A search through crystals of space group P312 for a given elastic constant C11

Which of 8 crystals of space group P312 has an elastic constant C11 of 37 GPa, within 9 GPa? We calculate the elastic constant C11 for one candidate at a time. Each run uses SevenNet-0 in SevenNet 0.13.0.

Earlier calculations give the formation energy of every candidate. These values are listed below.

```
candidate  formation energy (eV/atom)
V6CN2                         −0.8472
Nb6CN2                        −0.7433
Ta6CN2                        −0.8257
ScInCu2O4                     −1.7878
InAg5AsO6                     −0.6738
BaTaSbO6                      −2.4821
KAuSeO6                       −0.5588
SrGeTeSe6                     −0.3980
```

We know something about crystals of space group P312 from earlier results. When their formation energy rises, their elastic constant C11 mostly falls. So a candidate with a higher formation energy likely has a lower elastic constant C11.

The first calculation is for BaTaSbO6. It gives 179 GPa. This is too high. So we pick a crystal with a higher formation energy: ScInCu2O4, with −1.7878 eV/atom. It gives 170 GPa. Too high. We move to a higher formation energy and choose V6CN2 (−0.8472 eV/atom). The result is 319 GPa. The result for V6CN2 moved away from the target. This goes against the rule of thumb. So the formation energy is not all that counts. We continue the search. We are above the target. Next is SrGeTeSe6, with a higher formation energy of −0.3980 eV/atom. Its result is 43 GPa. This crystal meets the tolerance. The search ends after four runs.